Which pressure gives Sc2TiPbO6 (R32) a density of 5.77 g/cm³? A result within 0.03 g/cm³ counts as a hit. Runs are made with PBE in VASP. Only a fixed set of settings is available. These are 0, 3, 6 and 9 GPa.

The first run is at 0 GPa. It gives 5.57 g/cm³. The last result was too low. The next step follows from the fact that pressure raises the density. We therefore try 3 GPa. The run gives 5.72 g/cm³. The last step went the right way but not far enough. So we go further, to 6 GPa. It gives 5.86 g/cm³. The search ends without a match. The results for 3 GPa and 6 GPa lie on either side of 5.77 g/cm³. Both miss the tolerance. We report 3 GPa, with 5.72 g/cm³, as the closest. Between the two results, a straight line reaches 5.77 g/cm³ at about 4.1 GPa.